Search for the biaxial strain in the (10-10) plane that sets the strain normal to the plane of WMoN2 (P3m1)

For WMoN2 (P3m1), the biaxial strain in the (10-10) plane is sought at which the strain normal to the plane equals -1.166 % to within 0.300 %. Each run uses PET-MAD-S 1.6 in UPET. Calculations are available only at -2, -1, +1 and +2 %.

The first run, at -2 %, gives 2.960 %.

The value so far is too high. Since a crystal that is stretched in a plane usually gets thinner across it, the next setting is +1 %, which gives -1.099 %. This meets the target of -1.166 % within the tolerance, and no further runs are needed.